Calculations with LDA in CP2K 2026.2 were used to find the biaxial strain in the (001) plane that brings the mean nearest-neighbour distance of ZnSe (rock salt) to 2.60 Å within 0.01 Å. The computed settings are restricted to 0, +1, +2 and +3 %.

The initial calculation at 0 % yields 2.62 Å.

A value that is too high at the very end of the range leaves only the settings on one side to be tried, and the search accordingly moved to +1 %, where the result was 2.60 Å.

The deviation from the target of 2.60 Å is within the tolerance, and the search ends after two runs.